A worked example: pressure and the density of Si8Ge3C5 (Pm)

The task is to find the pressure at which Si8Ge3C5 (Pm) has a density of 4.01 g/cm³. A result within 0.03 g/cm³ counts. We use SevenNet-l3i5 in SevenNet 0.13.0. Our choice is limited to 0, 5, 10 and 20 GPa. Any other setting is outside what we can compute.

The first run is at 0 GPa. It gives 3.74 g/cm³. Physics tells us that pressure raises the density. The value is too low, so we step to 10 GPa. The result is 4.02 g/cm³. This is close enough to the target of 4.01 g/cm³. We stop here. We can go one step further on paper. Interpolating between runs, 4.01 g/cm³ exactly would come at about 9.64 GPa.